## Screening crystals that contain sodium for a wanted value of the maximum zone-centre phonon frequency without LO shift

Which of 15 crystals that contain sodium has a maximum zone-centre phonon frequency without LO shift of 382.87 cm⁻¹, within 30.00 cm⁻¹? The maximum zone-centre phonon frequency without LO shift is calculated for one candidate at a time with SevenNet-0 in SevenNet. The following values of bulk modulus come from earlier calculations on the candidates.

| candidate | bulk modulus (GPa) |
|---|---|
| NaCo5O3F5 (Cm) | 77.21 |
| BaNaNb2O6 (P4/mmm) | 168.93 |
| Na5In3O4 (I4/mmm) | 32.15 |
| NaAg4P2 (R-3m) | 51.47 |
| KNaTa2O6 (P4/mmm) | 189.15 |
| BaNaTa2O6 (P4/mmm) | 178.27 |
| NaLiTa2O6 (Cmmm) | 138.76 |
| Na4TaO4 (I4/m) | 40.68 |
| NaAuHg (P-6m2) | 27.87 |
| NaCu3O2 (R-3m) | 69.09 |
| ThNa2F6 (P-62m) | 50.03 |
| NaFeAsO4 (Pnma) | 66.78 |
| NaMg4Sc (F-43m) | 35.54 |
| NaMgPt4 (P-6) | 137.19 |
| NaBiO3 (R3c) | 86.73 |

A guide for the search comes from earlier results for crystals that contain sodium. Within this group, a higher bulk modulus mostly goes with a higher maximum zone-centre phonon frequency without LO shift.

NaCu3O2 is calculated first, and its maximum zone-centre phonon frequency without LO shift is 631.71 cm⁻¹. The result lies above the target, which points to a lower bulk modulus. The next candidate is NaAuHg, with 27.87 GPa, and it gives 124.61 cm⁻¹. A linear estimate from the last two results places the target near a bulk modulus of 48.86 GPa. The closest remaining candidate is ThNa2F6, with 50.03 GPa, which yields 442.87 cm⁻¹. The straight line through the two latest results reaches the target at a bulk modulus near 45.85 GPa, so Na4TaO4, at 40.68 GPa the nearest remaining choice, is calculated next. It gives 704.16 cm⁻¹. With Na4TaO4 the value moved away from the target, contrary to the rule of thumb. The bulk modulus evidently does not decide everything, and the search goes on. Since the value is too high, the next crystal should have a lower bulk modulus. The choice is Na5In3O4, at 32.15 GPa, and it yields 379.04 cm⁻¹. This crystal is the one that was looked for, so the search ends here.